# Matching a set transverse speed of sound among crystals of space group R-3m

This search covers 11 crystals of space group R-3m. It seeks a transverse speed of sound of 0.95 km/s (tolerance 0.07 km/s) and calculates it with SevenNet-0 in SevenNet 0.13.0 for one candidate at a time. Known volume per atom of the candidates, from earlier calculations, is listed below.

```
candidate    volume per atom (Å³)
Al4NiAgRu2                   13.8
HfZn3Al3                     18.3
Cs4TiGeCl12                  33.1
Co4NiSi10                    12.9
Pb2SeS                       28.6
Ta4NbC5                      11.3
ScAgF4                       13.7
Rb2PbSeSO6                   19.2
YGaN2                        12.2
CoNi3Pd4                     13.4
ScZrC2                       13.2
```

Earlier results show a pattern for crystals of space group R-3m. Those with a larger volume per atom mostly have a lower transverse speed of sound, which guides the next pick. Calculated first, ScZrC2 has a transverse speed of sound of 4.86 km/s. Too high, so next is Cs4TiGeCl12, with its larger volume per atom (33.1 Å³). It comes out at 0.93 km/s. The match to 0.95 km/s identifies this crystal as the one sought. Two runs were made in all.